Finding a target density of states near the Fermi level among crystals that contain lanthanum

This search looks for a crystal with a density of states near the Fermi level of 0.713 states/eV per atom, within 0.030 states/eV per atom, among 13 crystals that contain lanthanum. Each candidate in turn gets a PBEsol calculation in VASP. From earlier calculations, the volume per atom of every candidate is already known:

```json
[
  {"candidate": "LaTi2BiO6", "structure": "R32", "volume per atom (Å³)": 12.0},
  {"candidate": "LaPd2Si", "structure": "R-3m", "volume per atom (Å³)": 19.6},
  {"candidate": "La6ZnInC2", "structure": "P4/mmm", "volume per atom (Å³)": 27.1},
  {"candidate": "LaScTiBiO6", "structure": "R3", "volume per atom (Å³)": 12.5},
  {"candidate": "LaZn2SnAs", "structure": "P4/nmm", "volume per atom (Å³)": 21.5},
  {"candidate": "La2MoN2O2", "structure": "P-6m2", "volume per atom (Å³)": 14.8},
  {"candidate": "LaAl2Ge2", "structure": "P-3m1", "volume per atom (Å³)": 22.0},
  {"candidate": "LaPt2GeAs", "structure": "Pmm2", "volume per atom (Å³)": 19.2},
  {"candidate": "LaTaGe2O6", "structure": "P4/mmm", "volume per atom (Å³)": 15.3},
  {"candidate": "LaZrAl8", "structure": "C2/m", "volume per atom (Å³)": 19.4},
  {"candidate": "LaRu2Si2", "structure": "I4/mmm", "volume per atom (Å³)": 17.4},
  {"candidate": "LaScNiO4", "structure": "I4mm", "volume per atom (Å³)": 11.6},
  {"candidate": "La3In", "structure": "P6_3/mmc", "volume per atom (Å³)": 30.8}
]
```

The search draws on earlier results for crystals that contain lanthanum, which show that a larger volume per atom mostly comes with a higher density of states near the Fermi level.

1. A calculation on La6ZnInC2 opens the search and returns 1.017 states/eV per atom.
2. This is too high, so the next candidate has a smaller volume per atom: LaZn2SnAs, at 21.5 Å³. It gives 0.348 states/eV per atom.
3. The result lies below the target. We move to a larger volume per atom and take LaAl2Ge2 (22.0 Å³), which yields 0.363 states/eV per atom.

No untried candidate has volume per atom between 22.0 Å³ and 27.1 Å³, which is where the results and the search rule place the wanted crystal. The search therefore ends here. The closest value comes from La6ZnInC2, with 1.017 states/eV per atom.